### Finding the shear strain between [001] and [110] at which GeO2 (rutile) reaches a given mean nearest-neighbour distance

Consider GeO2 (rutile). Calculations with rigid-ion Morse in LAMMPS are used to find the shear strain between [001] and [110] at which its mean nearest-neighbour distance equals 1.896 Å, to within 0.001 Å. The setting cannot be varied freely here, because results can be obtained at 0, +1.5, +3 and +4.5 % and at no other values.

At +3 %, the starting point, the result is 1.879 Å. The value is below the target. Since one run alone does not show the direction, we try 0 % next and obtain 1.896 Å. This is within the tolerance of the target, so the search ends here.